Target: a mean nearest-neighbour distance of 1.9855 Å for LuScTaNbO8 (P2), within 0.0020 Å. The setting to vary is the biaxial strain in the (010) plane. All runs use PBE in CP2K. Settings are fixed in advance. They are 0, +1.5, +3 and +4.5 %, and runs are possible at these only.

At 0 %, the first calculation gives 1.9631 Å.

So far the result is too low. Since stretching a crystal usually moves its atoms apart, the search moves to +1.5 %. That run gives 1.9741 Å.

A straight line through the last two runs reaches the target at about +3.1 %. The nearest available setting is +3 %. It gives 1.9862 Å.

The result meets the target of 1.9855 Å within the tolerance. The search stops after three runs.